Among 13 films that contain gallium, a crystal with a work function of 2.65 eV, within 0.06 eV, was sought. Candidates were calculated one after another using PBE in GPAW 26.7.0.

The following values of mean nearest-neighbour distance, one per candidate, came from earlier calculations.

\begin{tabular}{lrrr}
\hline
candidate & crystal structure & film & mean nearest-neighbour distance (Å) \\
\hline
Al6GaIn(100) & – & 13 Å, In at the surface & 2.8384 \\
Ga3Sn(010) & Cm & 7.8 Å & 2.6107 \\
LaGa2(10-11) & P6/mmm & 5.7 Å & 2.8044 \\
AlGa(100) & Aem2 & 9.1 Å & 2.6107 \\
Ga3Ni2(0001) & P-3m1 & 14.8 Å & 2.4554 \\
YGaSi(11-20) & – & 8 Å, Si at the surface & 2.6785 \\
GaInBi2(001) & P4\_2/nmc & 19.7 Å & 3.0393 \\
AlGaCo2(110) & P4/mmm & 6.1 Å & 2.4537 \\
BaGaCu2(11-20) & R-3m & 4.3 Å & 2.6845 \\
AlGaAu(110) & half-Heusler & 10.8 Å & 2.6351 \\
Ta6Zn2Ga7(100) & – & 10 Å, Zn at the surface & 2.7117 \\
KZn2Ga2(100) & P4/nmm & 4.4 Å & 2.7158 \\
NbGa3(100) & I4/mmm & 5.7 Å & 2.7132 \\
\hline
\end{tabular}

Among films that contain gallium, a larger mean nearest-neighbour distance had mostly gone with a smaller work function in earlier results, and the choice was guided by this. The first candidate was BaGaCu2(11-20), with a work function of 2.89 eV. Being too high, the value called for a crystal with a larger mean nearest-neighbour distance. KZn2Ga2(100), at 2.7158 Å, was chosen and gave 2.86 eV. To bring the value down toward the target, LaGa2(10-11) was taken next for its larger mean nearest-neighbour distance of 2.8044 Å. The result was 2.61 eV. The tolerance was met with this crystal, and the search ended.